### Setting the density of MgCuO2 (P2_1/m) through the strain along [100] under uniaxial stress

At which strain along [100] under uniaxial stress does the density of MgCuO2 (P2_1/m) reach 5.102 g/cm³, within 0.008 g/cm³? PBEsol calculations in VASP answer this. Calculations are available only at the following settings: -2, -1, 0, +1 and +2 %.

Starting at 0 %, the value comes out as 5.030 g/cm³. It is known that stretching a crystal usually lowers its density. As the value is too low, the search moves to -2 % and obtains 5.107 g/cm³. With this value inside the tolerance, the search is complete after two runs. Between the runs, an interpolated value of exactly 5.102 g/cm³ lies at about -1.87 %.